## Finding the pressure that gives Si3N4 (P6_3/m) a wanted volume per atom

We want to find the pressure at which Si3N4 (P6_3/m) attains a volume per atom of 10.448 Å³, to within 0.020 Å³. This is done with a series of calculations using WC in SIESTA 5.4.2. The settings available for the runs are limited to 0, 2, 4 and 8 GPa.

A first calculation at 0 GPa returns 10.548 Å³.

The result up to this point is too high. It is known that pressure lowers the volume per atom, so the setting has to be shifted accordingly, and with 4 GPa the calculation gives 10.373 Å³.

Drawing a straight line through the two latest results, we expect the target near 2.3 GPa. We therefore run at 2 GPa, the closest setting available, and obtain 10.459 Å³.

That is within the tolerance around the target of 10.448 Å³, which brings the search to an end.